The question was at which pressure the density of ZrNbV2Si4 (Pmm2) reached 5.573 g/cm³, within 0.020 g/cm³. It was answered with r2SCAN calculations in GPAW 26.7.0. Runs were available for 0, 4, 8 and 12 GPa, and only for these.

The run at 0 GPa came first and yielded 5.440 g/cm³. The result up to this point was too low, and pressure raises the density. The search accordingly moved to 8 GPa, where the value was 5.708 g/cm³. From the last two runs, a linear estimate placed the target near 4.0 GPa. Since 4 GPa was the closest available setting, it was used, giving 5.579 g/cm³. This lay close enough to 5.573 g/cm³, and the search was ended after three runs.

Every run mentioned above appears in the table that follows, ordered as it was carried out.

\begin{tabular}{lr}
\hline
pressure (GPa) & density (g/cm³) \\
\hline
0 & 5.440 \\
8 & 5.708 \\
4 & 5.579 \\
\hline
\end{tabular}